# Adjusting strain along [010] under uniaxial stress to reach a set mean nearest-neighbour distance for ZrAlCu (Imma)

For ZrAlCu (Imma), the strain along [010] under uniaxial stress giving a mean nearest-neighbour distance of 2.673 Å within 0.001 Å is sought by calculation (PET-OMAD-S, UPET). The calculations can be done at -3, -1.5, 0, +1.5 and +3 % and at no other settings.

Run 1, at 0 %, gives 2.683 Å.

Too high. One run does not show which way to go, so a second run at +3 %: 2.672 Å.

That meets the target 2.673 Å within tolerance. Search stopped after two runs.